# Search over pressure for a target mean nearest-neighbour distance of Fe2SiSn (P-6m2)

The pressure giving a mean nearest-neighbour distance of 2.3918 Å ± 0.0030 Å for Fe2SiSn (P-6m2) is sought. Runs are made with CHGNet 0.3.0 in the chgnet package. No settings other than 0, 3, 6 and 9 GPa can be run.

A first run at 0 GPa gives 2.4147 Å. Result so far: too high. It is known that pressure usually brings the atoms closer together. Accordingly, 3 GPa was run next and gave 2.3922 Å. This falls within the tolerance, so no further settings were tried.